Formation energy among crystals that contain gold

This entry seeks, among 14 crystals that contain gold, one with a formation energy of -1.22 eV/atom, within 0.08 eV/atom. The formation energy is calculated for one candidate at a time with LDA in SIESTA.

The table lists the candidates with their known mean atomic masses.

| candidate | structure | mean atomic mass (u) |
|---|---|---|
| Au5W3 | Im-3m | 192 |
| YAuO2 | P6_3/mmc | 79 |
| In2Cu2Au | P3m1 | 111 |
| MgAu2Sn2Pb | R3m | 144 |
| AgAuSn2 | Imm2 | 136 |
| Al5AuW2 | P4/mmm | 87 |
| Au4GeC2 | R3m | 126 |
| InAuO2 | R-3m | 86 |
| AgAu3 | Cu3Au type | 175 |
| InAu2Pd | P4/mmm | 154 |
| CdAu3Sn | P3m1 | 164 |
| CoAu2PtSi4 | Pm | 95 |
| Li2AuAsTe4 | P-42m | 100 |
| AuPd3 | Cmmm | 129 |

Earlier results for crystals that contain gold show that those with a higher mean atomic mass mostly have a higher formation energy. This guides the choice among the candidates.

Starting with AuPd3 gives -0.02 eV/atom. Since the result exceeds the target, YAuO2 follows, its mean atomic mass being lower at 79 u. The result is -2.52 eV/atom. Linear estimate: a mean atomic mass near 105 u. The closest remaining candidate is Li2AuAsTe4, at 100 u, with a result of -0.15 eV/atom. With the result too high, InAuO2 is chosen for its lower mean atomic mass of 86 u. It returns -1.21 eV/atom. With this result, the crystal sought has been found, and the search stops after four runs.